The aim is to find, among 13 crystals of space group P4/nmm, a crystal whose Young's modulus equals 85.03 GPa to within 6.00 GPa. Candidates are evaluated successively by PET-OMat-S calculations with UPET. For each candidate, the mean nearest-neighbour distance has been determined in earlier calculations. These values are collected below.

| candidate | mean nearest-neighbour distance (Å) |
|---|---|
| ZrInCuBi | 2.907 |
| ThSbTe | 3.240 |
| WPO5 | 1.658 |
| LiBeBi | 2.708 |
| LaVBN | 1.977 |
| Nb2Cu3 | 2.611 |
| MgCr4Ga | 2.487 |
| BaClF | 2.877 |
| SrClF | 2.721 |
| NaAgSe | 2.877 |
| KMgAs | 2.991 |
| TiTaCu | 2.705 |
| CaClF | 2.579 |

As earlier results for crystals of space group P4/nmm show, candidates whose mean nearest-neighbour distance is larger usually have a Young's modulus that is lower. The search is steered by this trend.

1. The search starts with LaVBN, which gives 183.71 GPa.
2. This result is too high, so a crystal with a larger mean nearest-neighbour distance is chosen next: TiTaCu, with a mean nearest-neighbour distance of 2.705 Å. It gives 124.38 GPa.
3. From a straight line through the last two results, a mean nearest-neighbour distance of about 3.188 Å is expected to meet the target. The remaining candidate nearest to this is ThSbTe, at 3.240 Å, giving 88.03 GPa.

This identifies the crystal sought, and no further candidates need to be examined.